For TiVO4 (Pc), we look for the biaxial strain in the (010) plane that brings the volume per atom to 10.9 Å³, within 0.1 Å³. The runs are done with PET-OMat-S in UPET 0.3.1. Runs can only be done at -3, -1.5, 0, +1.5 and +3 %. Nothing in between is available.

The search begins at 0 %, with a result of 10.6 Å³.

The value so far is too low. Since stretching a crystal usually gives it more volume, the next run moves to +1.5 %, which gives 10.7 Å³.

Joining the last two results by a straight line gives about +4.5 % for the target. At +3 %, the nearest setting, the result is 10.9 Å³.

That is close enough to the target of 10.9 Å³, so the search stops here after three runs.